### Which strain along [001] under uniaxial stress gives PdPb2 (I4/mcm) the wanted transverse strain

Here is how I found the strain along [001] under uniaxial stress at which PdPb2 (I4/mcm) has a transverse strain of 0.51 %, to within 0.09 %. All runs were done with PBE in GPAW 26.7.0. Runs are possible only at -3, -1.5, +1.5 and +3 %, so that is the set of settings to choose from.

I started at +1.5 % and got -0.46 %.

The value so far was too low, and since a crystal that is stretched in one direction usually shrinks across it, the next setting had to lie on the side that corrects this. I chose -1.5 %, which gave 0.47 %.

Since this lies within the tolerance, the search was complete after two runs.